We look for the biaxial strain in the (0001) plane that gives BP (wurtzite) a density of 2.890 g/cm³, within 0.006 g/cm³. Each run is a PBE calculation in GPAW 26.7.0. Runs were possible at a fixed set of settings only. These were -1, -0.5, 0, +0.5 and +1 %.

We start at 0 %. The result is 2.948 g/cm³.

The current value is too high. Here the physics helps, since stretching a crystal usually lowers its density. The next setting is therefore +1 %. It gives 2.893 g/cm³. That meets the target of 2.890 g/cm³, so the search is over.